## Volume per atom of Sn6As3I2Cl (C2/m) as a function of pressure

The aim was to find the pressure at which the volume per atom of Sn6As3I2Cl (C2/m) reached 29.140 Å³, within 0.060 Å³. This was answered with MACE-MPA-0 calculations in MACE 0.3.16. Only the settings 0, 0.5, 1 and 1.5 GPa were available for the runs.

At 1 GPa, the first run gave 29.525 Å³.

The value so far was too high. Since pressure lowers the volume per atom, the next run used 1.5 GPa, which gave 29.140 Å³. With this the target was reached within the tolerance. The search took two runs in total.